We search 14 crystals that contain cobalt for one with a density of 4.901 g/cm³ to within 0.300 g/cm³. Candidates are calculated one after another using HSE06 in the unnamed plane-wave code.

For all candidates, the mean atomic mass is known in advance, as given in the following table.

\begin{tabular}{lrr}
\hline
candidate & structure & mean atomic mass (u) \\
\hline
CoPt3 & Cu3Au type & 161.0 \\
Ti2CoW & P4/mmm & 84.6 \\
TiAl5Co & P4/mmm & 34.5 \\
Co2Cu2AgAuSn2 & Pmmm & 98.4 \\
CoMo2 & I4/mcm & 83.6 \\
MnCo5Pt2 & I4/mmm & 92.5 \\
Al3Co4Si & R3 & 43.1 \\
HfV3Co4 & Im-3m & 70.9 \\
SrCoGe2O6 & C2/c & 38.8 \\
Co2IrSn3 & Cmmm & 111.0 \\
VCo2Si2 & I4/mmm & 45.0 \\
Co3InN & Pm-3m & 61.1 \\
CoNiS2 & R-3m & 45.4 \\
VCo2Ge2 & I4/mmm & 62.8 \\
\hline
\end{tabular}

Earlier results for crystals that contain cobalt show a tendency for the density to be higher when the mean atomic mass is higher. This is used to guide the selection.

1. For Ti2CoW, the first candidate, the density comes out as 9.447 g/cm³.
2. The value exceeds the target, so we turn to a lower mean atomic mass and calculate SrCoGe2O6 (38.8 u), which yields 5.087 g/cm³.

This crystal is therefore the one that was sought, and the search ends after two runs.